Which of these 13 crystals of space group R3m that contain platinum has a density of 12.2 g/cm³, within 0.1 g/cm³? The density is calculated for one candidate at a time with EAM in LAMMPS. The candidates and their known mean atomic mass are as follows.

| candidate | mean atomic mass (u) |
|---|---|
| NiCu2Pt | 95 |
| AlCu3Pt | 83 |
| Co3Cu2Pt3 | 111 |
| Cu4Ag3Pt | 97 |
| Co3Ni3Pt | 78 |
| FeNiPdPt | 104 |
| Fe3Ni3Pt | 77 |
| AlCoPt2 | 119 |
| CoNi2Pt2 | 113 |
| CoNi2Pd4Pt | 100 |
| NiCu3Pt | 89 |
| Ni4PdPt2 | 104 |
| Co2NiPt | 93 |

The choice is guided by earlier results for crystals of space group R3m that contain platinum. There, crystals with a higher mean atomic mass mostly had a higher density.

We start with CoNi2Pt2 and get 15.2 g/cm³.

That is above the target. A crystal with a lower mean atomic mass should help, so AlCu3Pt (83 u) is next, giving 10.4 g/cm³.

Since the result is too low, we turn to CoNi2Pd4Pt, which has a higher mean atomic mass (100 u). It gives 12.2 g/cm³.

This is the one. No further candidates are needed.